The task is to find, among 10 films that contain zinc, a crystal whose electron affinity is 4.558 eV within 0.040 eV. Calculations with PBEsol+D3(BJ) in SIESTA treat one candidate after another. The structures used here had first been relaxed with PBE.

The candidates and their band gaps, as found in earlier calculations, are these:

```
candidate          crystal structure   film  band gap (eV)
Zn5TeSeS3(100)                  Imm2  8.0 Å          1.648
MgZn2CdO4(11-20)                P3m1  5.0 Å          1.644
Zn3GeO4(11-20)                   R3m  5.1 Å          1.515
Zn3Se2S(11-20)                  P3m1  8.0 Å          2.240
ZnS(11-20)                       R3m  7.7 Å          2.853
Zn3HgS4(010)                      Cm  5.9 Å          2.410
ZnSiN2(11-20)                    R3m  4.6 Å          1.002
Mg2ZnO3(010)                    Immm  4.3 Å          2.498
MgZn3O4(11-20)                  P3m1  6.6 Å          1.919
MgZn3Se2S2(11-20)               P3m1  8.0 Å          2.529
```

Among films that contain zinc, a larger band gap has mostly gone with a smaller electron affinity in earlier results, and the search uses this.

The calculation for MgZn3O4(11-20), the first candidate, gives 3.985 eV. Since the value falls short of the target, Zn3GeO4(11-20) follows, with a smaller band gap of 1.515 eV. It yields 4.213 eV. The result is below the target. We turn to ZnSiN2(11-20), whose band gap is smaller at 1.002 eV, and obtain 4.554 eV. With a value this close to the target of 4.558 eV, this crystal is the answer, found after three runs.